Here is our question. Which of 9 crystals that contain indium has an effective hole mass of 1.52 mₑ, within 0.07 mₑ? We calculate the effective hole mass for one candidate at a time, using PBEsol in ABINIT 10.8.3. We already know the minimum direct gap for every candidate from earlier calculations. Here they are.

```
candidate          minimum direct gap (eV)
YInO3 (R3c)                           2.76
GaIn2BiO6 (R3)                        2.39
AlGaInP3 (Cm)                         1.58
Ga4InP5 (I-4)                         1.50
Al2InSb3 (P3m1)                       0.65
GaInP2 (Pmn2_1)                       0.98
AlGaInP3 (Imm2)                       1.42
Al7InN8 (P3m1)                        1.41
GaInO3 (P6_3/mmc)                     1.75
```

For crystals that contain indium, a larger minimum direct gap mostly goes with a larger effective hole mass. Earlier results show this. It helps us pick the next candidate.

First we calculate Al7InN8. The result is 0.80 mₑ.

This falls short of the target. Next we look for a larger minimum direct gap. We take GaInO3, whose minimum direct gap is 1.75 eV. It yields 1.56 mₑ.

This crystal is the one we wanted. The search ends after two runs.